Using HSE06 in VASP, we go through 13 films that contain aluminium one at a time, looking for an electron affinity of 3.725 eV within 0.050 eV. The crystal structures had been relaxed beforehand, using r2SCAN.

Earlier calculations give us the band gap of every candidate, listed below.

| candidate | crystal structure | film | band gap (eV) |
|---|---|---|---|
| AlGeP(11-20) | P3m1 | 3.9 Å | 1.6 |
| SrAlSnH(11-20) | P3m1 | 4.5 Å | 0.8 |
| Al5SbAs2P2(010) | Imm2 | 6.0 Å | 0.4 |
| Al4Sb2AsP(010) | Cm | 4.1 Å | 2.5 |
| Al4GaSb2As3(11-20) | R3m | 4.2 Å | 2.4 |
| Al4GaSb5(100) | Imm2 | 8.7 Å | 1.4 |
| AlInCu2O4(10-10) | P-3m1 | 13.3 Å | 1.7 |
| Sc3AlInN5(010) | Imm2 | 4.5 Å | 2.3 |
| AlSb(110) | zinc blende | 10.9 Å | 1.2 |
| AlGa4Sb2As3(11-20) | R3m | 8.3 Å | 1.5 |
| Al2In3As3P2(11-20) | R3m | 8.3 Å | 2.0 |
| AlGaIn2P4(010) | Cm | 10.0 Å | 1.8 |
| AlN(110) | zinc blende | 6.2 Å | 3.8 |

Among films that contain aluminium, a larger band gap mostly goes with a smaller electron affinity, according to earlier results. That helps us pick the next candidate.

The first candidate is Al4GaSb2As3(11-20), and its electron affinity comes out as 3.464 eV.

The value is too low. Going to a smaller band gap, the next candidate is Al2In3As3P2(11-20) at 2.0 eV, giving 3.708 eV.

That is within the tolerance, so the search is over.